The search determines the strain along [100] under uniaxial stress at which the mean nearest-neighbour distance of In3Sb2P (I4/mmm) reaches 2.8102 Å to within 0.0020 Å, using SevenNet-0 calculations in SevenNet. The computed data cover only the settings -0.8, 0, +0.8 and +1.6 %.

The search starts at 0 %, with 2.8166 Å. With the current value too high, the search moves to -0.8 %, because stretching a crystal usually moves its atoms apart. This setting gives 2.8044 Å. Neither -0.8 % nor 0 %, adjacent among the available settings, gives a result within the tolerance of the target value, although the target of 2.8102 Å lies between them. The best available is -0.8 %, at 2.8044 Å. The straight line joining the two results meets the target at about -0.42 %.